The aim was to find the biaxial strain in the (0001) plane for which TiSiC2 (R3m) has a lattice thermal conductivity at 300 K of 167 W/(m K), to a tolerance of 2 W/(m K). Calculations were carried out with PET-MAD-S 1.6+D3(BJ) in UPET 0.3.1. Runs are available at -1, 0, +1 and +2 % and at no other settings.

The first calculation, at 0 %, gave 156 W/(m K). The result lies below the target. To establish the trend, a second point was calculated at -1 %, giving 167 W/(m K). With this value inside the tolerance, the search was concluded.